Which of 14 films with (110) faces has an ionisation energy of 8.25 eV, within a tolerance of 0.10 eV? To answer this, the ionisation energy is computed for each candidate in turn with WC in SIESTA 5.4.2. Structural relaxation preceded these calculations and was performed with PBEsol.

Previous calculations have established the band gap of each candidate, and these values are summarized in the table.

```
candidate      crystal structure                    film  band gap (eV)
MgSiAs2(110)               I-42d                  10.5 Å          0.927
SiC(110)             zinc blende         7.7 Å, H-capped          1.970
GaN(110)             zinc blende                   8.1 Å          1.600
ZrPtGe(110)         half-Heusler                  10.8 Å          0.161
Sc2Si2O7(110)               C2/m                   5.1 Å          3.677
In2SbAs(110)                   –  9 Å, Sb at the surface          0.726
Mg3Zn2O5(110)             I4/mmm                   8.5 Å          2.076
TiRhAs(110)                    –  8 Å, As at the surface          0.167
LaTaN2O(110)                Fmmm                   5.6 Å          2.010
Sc3In2N5(110)               C2/m                   9.1 Å          0.749
In2PN(110)                Pmc2_1                  16.6 Å          0.416
HgS(110)             zinc blende                   8.4 Å          1.004
Ge3Sn(110)                  C2/m         4.0 Å, H-capped          2.306
SiGeO4(110)               C222_1                  15.0 Å          3.923
```

Among films with (110) faces, previous calculations indicate that a larger band gap generally accompanies a higher ionisation energy. The search is directed accordingly.

The search begins with Sc2Si2O7(110), for which the calculation gives 6.88 eV.

Because this value is below the target, the next calculation concerns SiGeO4(110), whose band gap is larger, at 3.923 eV. It returns 8.27 eV.

The result matches the target of 8.25 eV, so this crystal is the one sought, found after two runs.